For SiC (wurtzite), the question is which thickness of a hydrogen-capped film with (10-10) faces gives a minimum direct gap of 2.988 eV within 0.030 eV. It is answered with PBE calculations, run in VASP. The crystal structures had been relaxed with LDA before these calculations. The choice is limited to 5.3, 8, 10.6 and 13.3 Å, since these are the only settings at which runs can be made.

The search starts at 5.3 Å, with a result of 3.565 eV. The search began at the edge of the available settings, where the result came out too high. This leaves one direction open, and the run with 10.6 Å gives 3.075 eV. That step was in the right direction but too small, and the next run is at 13.3 Å. It yields 2.994 eV. Since this falls within the tolerance, the search is complete after three runs.